## Search over biaxial strain in the (001) plane for a prescribed volume per atom of In2AsP (F-43m)

The question is at which biaxial strain in the (001) plane the volume per atom of In2AsP (F-43m) equals 26.44 Å³, to within 0.03 Å³. It is answered by PET-OMat-S+D3(BJ) calculations carried out in UPET. Runs are available only at the following settings: -2.4, -1.6, -0.8 and 0 %.

At 0 %, the calculated value is 27.04 Å³. The current result is too high. It is known that stretching a crystal usually gives it more volume. Accordingly, -1.6 % is chosen next. Result: 26.65 Å³. A straight line through the two most recent results crosses the target at approximately -2.46 %. Calculated at -2.4 %: 26.44 Å³. The tolerance is met. No further runs are made.